### The elastic constant C11 of crystals that contain magnesium: a screening study

Which of 11 crystals that contain magnesium has an elastic constant C11 of 148 GPa, within 9 GPa? The elastic constant C11 is calculated with MACE-MPA-0 in MACE, one candidate at a time. Earlier calculations give the following values of formation energy for the candidates.

| candidate | formation energy (eV/atom) |
|---|---|
| MgZn2CdTe4 (P3m1) | -0.5821 |
| Mg3Si2GeN6 (P31m) | -0.7453 |
| Mg2ZnHgTe4 (I-42m) | -0.6061 |
| Mg6CdO7 (R-3m) | -2.5702 |
| Mg2HfSnO6 (R3) | -2.7582 |
| Mg3AlGaO6 (R3m) | -2.5856 |
| MgCdO2 (R3m) | -1.9062 |
| RbMg2AsSe (I-4m2) | -0.7751 |
| Mg3Hg5SeS7 (P3m1) | -0.6146 |
| MgZnAl4O8 (F-43m) | -2.9561 |
| MgSiSeC (R3m) | 0.1138 |

The choice of candidates follows a trend seen in earlier results for crystals that contain magnesium, where a higher formation energy mostly goes with a lower elastic constant C11. Candidate 1 is Mg3AlGaO6, and the result is 206 GPa. The result is too high. The next candidate, MgCdO2, has a higher formation energy (-1.9062 eV/atom) and gives 142 GPa. This crystal therefore meets the criterion, and the search stops after two runs.